For TiSiC2 (P3m1), we look for the biaxial strain in the (0001) plane at which the strain normal to the plane comes to -1.007 % within 0.200 %. All runs use PET-OMat-S and are done in UPET 0.3.1. Runs can be done at -2, -1, +1 and +2 %, but not at any setting in between or beyond.

At -2 %, the first result is 1.821 %. Physics helps here: a crystal that is stretched in a plane usually gets thinner across it. As the current value is too high, we move to +1 %. The result is -1.100 %. That falls close enough to -1.007 %, and the search is done.